To settle which biaxial strain in the (0001) plane yields a mean nearest-neighbour distance of 2.2813 Å for Ta3AlC2 (P6_3/mmc), within 0.0006 Å, a series of PET-OMAD-S calculations was run in UPET. Because runs can only be performed at -2.25, -1.5, -0.75 and 0 %, the question comes down to choosing among these settings.

The first run, at 0 %, gives 2.2889 Å.
It is known that stretching a crystal usually moves its atoms apart. Since the value found so far is too high, the search shifts accordingly to -1.5 %, where the result is 2.2816 Å.
This result is close enough to the target of 2.2813 Å, and the search stops.